## Determination of the strain along [001] under uniaxial stress at which NiGe (Pnma) attains a target uniaxial stress

The question addressed was at which strain along [001] under uniaxial stress the uniaxial stress of NiGe (Pnma) attains −1.4 GPa, within 0.3 GPa. It was answered by HSE06 calculations performed with the unnamed code. Only the settings -2, -1, +1 and +2 % can be used for the runs.

The starting point was +2 %, for which 2.7 GPa was found. So far the result is too high. It is known that more stretching needs more tensile stress. Accordingly, −1 % is chosen as the next setting, and −1.2 GPa is obtained. This lies within the tolerance, and the search is ended.